## Crystals that contain selenium: looking for a chosen transverse speed of sound

Here the task is to find, among 12 crystals that contain selenium, a crystal whose transverse speed of sound is 1.867 km/s, with a tolerance of 0.020 km/s. Each candidate is calculated separately with MACE-MPA-0, running MACE 0.3.16. What I have to start with is the mean atomic mass of each candidate, listed below.

| candidate | mean atomic mass (u) |
|---|---|
| Ga2SiSe (I-42d) | 62 |
| PtSe2 (Pa-3) | 118 |
| Pb2SeS (Pmmn) | 131 |
| Pd4SeO3 (I-42m) | 69 |
| Mn4Te2SeS (R3m) | 73 |
| RbBiSe2 (R-3m) | 113 |
| BeCd5Se3S3 (P3m1) | 75 |
| Li2VSe2 (P-4m2) | 45 |
| Zn6Te2SeS3 (Pmm2) | 69 |
| VTl3SeS3 (R3m) | 105 |
| LiInSe2 (I4_1/amd) | 70 |
| Zn3CdSe2S2 (R3m) | 66 |

Within crystals that contain selenium, earlier results point to a trend: the mean atomic mass and the transverse speed of sound mostly move in opposite directions. I choose the next candidate with this in mind.

The first candidate is BeCd5Se3S3. It gives 1.761 km/s.

The result is too low. The next candidate should have a lower mean atomic mass, so I take Zn3CdSe2S2, with 66 u, and obtain 2.241 km/s.

A straight line through the last two results puts the target at a mean atomic mass of about 73 u. Of the crystals left, Mn4Te2SeS comes nearest, at 73 u, and it gives 1.863 km/s.

This is close enough to the target of 1.867 km/s, so I stop here with this crystal after three runs.